This section searches 15 crystals that contain zirconium for one with a volume per atom of 15.4 Å³ to within 0.5 Å³, calculating the volume per atom of each candidate in turn with PBEsol in VASP 6.6.1. Each candidate is listed with its mean atomic mass, which is already known.

```
candidate   structure  mean atomic mass (u)
ZrTiGe2O6         R3m                  38.0
ZrHf2B6          R-3m                  57.0
ZrAs              R3m                  83.1
Ba3Zr2Te7      I4/mmm                 124.0
Zr2CdHgS6         R32                  68.8
Zr2PN          P4/mmm                  56.9
Zr2HfMoC4          Cm                  63.1
Zr2HfS6          Immm                  61.5
ZrMoC2          P-6m2                  52.8
Zr4HfO10         I4/m                  46.9
ZrNbC             R3m                  65.4
ZrSiGeN4           Cm                  35.4
ZrTiMoN3         P3m1                  46.2
ZrSi2Ge3N8         C2                  34.1
ZrHf2GeO8       P-4m2                  54.1
```

In earlier results for crystals that contain zirconium, mean atomic mass and volume per atom mostly rise together, with a higher mean atomic mass corresponding to a larger volume per atom. Candidates are chosen accordingly. First, Zr2CdHgS6 is calculated, giving 22.1 Å³. This is too high, so a crystal with a lower mean atomic mass is next: Zr4HfO10, with a mean atomic mass of 46.9 u. It gives 10.8 Å³. A straight line through the last two results puts the target at a mean atomic mass of about 55.8 u. Of the remaining candidates, Zr2PN comes nearest (56.9 u). It gives 15.0 Å³. This is within the tolerance of the target, so this crystal is the one sought.